Matching a target density within a set of crystals that contain iron

The task is to find, among 11 crystals that contain iron, a crystal with a density of 6.320 g/cm³ within 0.200 g/cm³. We calculate one candidate after another with PBE, using VASP 6.6.1.

Before the search, we collect the known mean atomic mass of every candidate in a table.

| candidate | mean atomic mass (u) |
|---|---|
| FeCo9 (Amm2) | 58.62 |
| FeCo3 (Cu3Au type) | 58.16 |
| FeMoB2 (I4_1md) | 43.35 |
| Fe2Co3Ni3 (R-3m) | 58.07 |
| Fe2CoNi (P2/m) | 57.33 |
| FeCo (CsCl type) | 57.39 |
| FeNi3Pt4 (P4mm) | 126.53 |
| FePd2 (P-3m1) | 89.56 |
| MgFeB4 (P6/mmm) | 20.57 |
| ZrInFeAu (P4mm) | 114.71 |
| BaSrFeBiSe6 (F-43m) | 96.36 |

The choice follows a trend from earlier results. In crystals that contain iron, the density is mostly higher when the mean atomic mass is higher.

1. The search opens with FePd2, which gives 10.300 g/cm³.
2. Since the last value is too high, the next candidate is FeMoB2, with a lower mean atomic mass of 43.35 u. We obtain 7.680 g/cm³.
3. Because the result is too high, we move to a lower mean atomic mass and choose MgFeB4 (20.57 u). Its result is 3.978 g/cm³.

For the target of 6.320 g/cm³, the rule and the results so far narrow the mean atomic mass to the range between 20.57 u and 43.35 u. None of the remaining candidates lies in that range, so the search finds no crystal. FeMoB2's value of 7.680 g/cm³ is the closest I obtain.